Among 9 crystals of space group F-43m, we seek one with a minimum optical phonon frequency of 237.20 cm⁻¹ to within 4.00 cm⁻¹, calculating the minimum optical phonon frequency with PBEsol in the unnamed plane-wave code for one candidate at a time. For each candidate, the bulk modulus is already available from earlier calculations and is reported below.

```
candidate   bulk modulus (GPa)
GaAgPtRu                 207.6
MnCoIrGe                 235.2
Fe2CoSn                  186.0
LiAlCo4Se8                84.5
FeCoRuSi                 246.9
Fe2CoPb                  162.1
TiNbMo2                  209.9
Fe2CoGe                  226.2
Fe2RuSn                  199.7
```

Earlier results for crystals of space group F-43m indicate that those with a higher bulk modulus mostly also have a higher minimum optical phonon frequency, and this trend guides the choice of candidates. The initial calculation, for TiNbMo2, returns a minimum optical phonon frequency of 189.93 cm⁻¹. The result is below the target, so FeCoRuSi, with a higher bulk modulus of 246.9 GPa, is calculated next and gives 235.73 cm⁻¹. The result for FeCoRuSi, 235.73 cm⁻¹, meets the target, completing the search after two runs.